The goal is a density of 4.12 g/cm³, within 0.02 g/cm³, for Cs3LuBr6 (Fm-3m). The setting to adjust is the pressure, and each run uses r2SCAN in VASP. You may choose from 0, 0.5, 1 and 1.5 GPa, and no other settings are possible.

Starting at 0 GPa, the result is 3.84 g/cm³. So far the result is too low, and it is known that pressure raises the density. The search therefore continues with 0.5 GPa and obtains 3.96 g/cm³. Drawing a straight line through the last two results gives an estimate of about 1.17 GPa. We run at 1 GPa, the nearest available setting, and get 4.08 g/cm³. Right direction, but not far enough yet. A run at 1.5 GPa gives 4.18 g/cm³. The search ends without a match. The settings 1 GPa and 1.5 GPa are next to each other among those available, and 4.12 g/cm³ falls between their results, but neither result is within the tolerance. The nearest is 1 GPa at 4.08 g/cm³, and a linear interpolation puts the target at roughly 1.20 GPa.

In the table that follows, the runs described above are given in the same order as they were run.

| pressure (GPa) | density (g/cm³) |
|---|---|
| 0 | 3.84 |
| 0.5 | 3.96 |
| 1 | 4.08 |
| 1.5 | 4.18 |